This search looked for a crystal among 11 films with (111) faces whose surface energy came to 1.67 J/m² within 0.06 J/m², calculating each candidate in turn with EAM in LAMMPS. Values of the mean nearest-neighbour distance, taken from earlier calculations, were available for all candidates and are listed below.

```
candidate   crystal structure    film  mean nearest-neighbour distance (Å)
Ag3Pd(111)         Cu3Au type  11.8 Å                                2.799
Cu3Au(111)         Cu3Au type   6.6 Å                                2.573
Ta(111)                   bcc   4.8 Å                                2.632
Ag3Au(111)         Cu3Au type   4.8 Å                                2.759
FeNi3(111)         Cu3Au type   8.2 Å                                2.488
Al3Ag(111)         Cu3Au type  14.1 Å                                2.831
Al(111)                   fcc   4.7 Å                                2.864
TaAg3(111)         Cu3Au type   4.8 Å                                2.704
AgAu3(111)         Cu3Au type   4.7 Å                                2.734
Nb(111)                   bcc   5.6 Å                                2.536
NiCu3(111)         Cu3Au type   8.2 Å                                2.518
```

Since earlier results for films with (111) faces had mostly paired a larger mean nearest-neighbour distance with a lower surface energy, this relation was used to pick the next candidate.

Calculation began with NiCu3(111), whose surface energy came out at 1.54 J/m².

A result that low called for a smaller mean nearest-neighbour distance. The next candidate, FeNi3(111), with a mean nearest-neighbour distance of 2.488 Å, gave 1.66 J/m².

This was the crystal that had been looked for, and the search ended.